Using PBE+D3(BJ) in VASP, we calculate the minimum direct gap of 11 crystals of space group Cm one at a time until one comes to 0.24 eV, within 0.04 eV. For each candidate, the formation energy is available from previous calculations and is listed below.

```
candidate	formation energy (eV/atom)
Al8Se7S	-0.6847
HfSn2Se5S	-0.6839
In6Te3Se2S	-0.3724
BiSbTe2S	-0.2249
Al2TeSe	-0.4497
SiGe5P6	-0.0344
Mo4SeS7	-0.9647
ScCuI3Br	-1.1785
GaIn3Te2Se2	-0.3552
AlInSe3	-0.6161
CdSn5O6	-1.2824
```

Within crystals of space group Cm, earlier results show the formation energies and minimum direct gaps mostly moving in opposite directions, with a higher formation energy usually meaning a smaller minimum direct gap. This is what guides our choice. The first candidate is HfSn2Se5S, and its minimum direct gap comes out as 0.55 eV. The value is too high. In6Te3Se2S has a higher formation energy, namely −0.3724 eV/atom, so it comes next, giving 0.76 eV. In6Te3Se2S takes us further from the target, which the rule of thumb does not predict. The formation energy alone does not decide the outcome, so the search goes on. To bring the result down, we choose BiSbTe2S, whose formation energy is higher at −0.2249 eV/atom. The calculation gives 0.26 eV. So this is the crystal in question, and no further candidates need to be checked.